Candidates: 9 crystals that contain phosphorus. Wanted: a band gap of 0.51 eV, tolerance 0.04 eV. The band gap is computed candidate by candidate with PBEsol in FLEUR. Before these calculations, the geometries were relaxed with PBE.

Already available for all candidates: the mean atomic mass.

| candidate | structure | mean atomic mass (u) |
|---|---|---|
| AlIn2P3 | P3m1 | 58.26 |
| Nb5P6 | P6_3/mcm | 59.12 |
| Al4SbP3 | Pmm2 | 40.33 |
| AlInSbP | R3m | 73.63 |
| Li6AsP | P-6m2 | 18.44 |
| NiMoP2 | P6_3/mmc | 54.15 |
| BP | wurtzite | 20.89 |
| MgAuP | P-62m | 84.08 |
| InP | rock salt | 72.90 |

Guide for this search: among crystals that contain phosphorus, those with a higher mean atomic mass mostly have a smaller band gap. This comes from earlier results. AlInSbP is calculated first. It gives 0.00 eV. Too low. So the next pick has a lower mean atomic mass. Al4SbP3, with 40.33 u, gives 0.43 eV. The result is below the target. BP has a lower mean atomic mass (20.89 u) and is tried next. It gives 0.91 eV. Search ended without a match. From the results so far and the search rule, the wanted crystal should have a mean atomic mass between 20.89 u and 40.33 u. No untried candidate has a mean atomic mass in that range. Closest result: Al4SbP3, at 0.43 eV.